### The pressure at which NbN (wurtzite) reaches a given mean nearest-neighbour distance

The question here is what pressure brings the mean nearest-neighbour distance of NbN (wurtzite) to 1.9522 Å, within 0.0009 Å. Runs with PBEsol in Quantum ESPRESSO are used to find it. The settings covered by the runs are 0, 3, 6 and 9 GPa. No other settings can be checked with this data.

The first run, at 0 GPa, gives 1.9702 Å.

At this point the value is too high. The search continues on the side given by the fact that pressure usually brings the atoms closer together, which leads to 3 GPa and a result of 1.9637 Å.

Following a straight line through the two most recent runs, the target would be met at roughly 8.3 GPa. At 9 GPa, the nearest setting, the result is 1.9516 Å.

This is within the tolerance, and the search ends after three runs.